For ZrSnSe4 (single layer), the biaxial strain in its plane was sought at which the maximum zone-centre phonon frequency without LO shift equalled 221 cm⁻¹ to within 2 cm⁻¹. The maximum zone-centre phonon frequency without LO shift was calculated with PET-OMat-S+D3(BJ) using UPET. No settings other than 0, +1.5, +3 and +6 % could be used for the runs.

The initial setting was 0 %, for which 255 cm⁻¹ was obtained. Because the opening run sat at an extreme of the range and its result exceeded the target, the search continued from the one side left open. Setting +3 % was tried next and yielded 239 cm⁻¹. From a linear estimate based on the last two runs, the target was expected at about +6.4 %. The next run, at +6 %, gave 221 cm⁻¹. As this was within the tolerance, the search stopped at that point.

The runs described above are listed below in the order in which they were made.

```
strain (%)  max. phonon at Γ, no LO shift (cm⁻¹)
0                                            255
3                                            239
6                                            221
```